Among 12 crystals that contain arsenic, we look for a minimum direct gap of 0.6 eV, allowing 0.1 eV. Candidates are calculated one after another with PBEsol in Quantum ESPRESSO. For each candidate, the formation energy is already known from earlier calculations:

```
candidate     structure  formation energy (eV/atom)
BAs            wurtzite                       -0.01
Al3Ga2SbAs4       I-4m2                       -0.30
Al4GaAs5            R3m                       -0.41
Al6SbAsP4            Cm                       -0.45
Tl2SnAs2S6          P-3                       -0.31
HfCdAs2O8         I-4m2                       -1.80
Al6GaAs7          I-4m2                       -0.42
AlGaAsP              Pm                       -0.42
AlGa4As4P          Imm2                       -0.36
AlIn3AsP3          P3m1                       -0.26
CaLi2MgAsPO8         P3                       -2.36
AlIn7AsP7            Pm                       -0.24
```

Earlier results for crystals that contain arsenic show that those with a higher formation energy mostly have a smaller minimum direct gap, which guides our choice among them.

The first candidate is HfCdAs2O8, with a minimum direct gap of 3.2 eV.

To bring the value down, the search moves to a higher formation energy and takes AlIn7AsP7 (-0.24 eV/atom), which gives 0.6 eV.

This crystal is the one we were looking for, and the search ends here after two runs.